I looked for the share of Au replaced by Ag at which the volume per atom of AuPt (P4/mmm) hits 15.736 Å³ (tolerance 0.007 Å³), using PBEsol in VASP 6.6.1. Runs are only available at 0, 16.7, 66.7, 83.3 and 100 %.

First run at 83.3 %, result 15.750 Å³. That is too high, and one run doesn't tell which way to go, so I tried 100 %: 15.717 Å³. No setting reaches 15.736 Å³ within the tolerance. 83.3 % and 100 % are neighbours and bracket it, but both miss. The closest is 83.3 % with 15.750 Å³, and a straight line between the two results crosses 15.736 Å³ at about 90 %.